The question is at which strain along [010] under uniaxial stress the band gap of Al2In2As3P (Cm) reaches 0.79 eV, within 0.01 eV. I approached it with PBE calculations in GPAW. The crystal structures had been relaxed with PBEsol before these calculations. No settings other than -2.4, -1.6, -0.8 and 0 % can be used for the runs.

At 0 %, the calculation gives 0.89 eV. An extreme setting was used first, and the value it produced is too high. The remaining options are all on one side, so the next run is at −1.6 %, with the result 0.83 eV.

Linearly, the target would be reached at about −2.67 %. The nearest setting available is −2.4 %, and it yields 0.79 eV. This agrees with 0.79 eV within the tolerance, so no further runs are needed.

For completeness, the runs are listed here in the order in which they were done.

| strain (%) | band gap (eV) |
|---|---|
| 0 | 0.89 |
| −1.6 | 0.83 |
| −2.4 | 0.79 |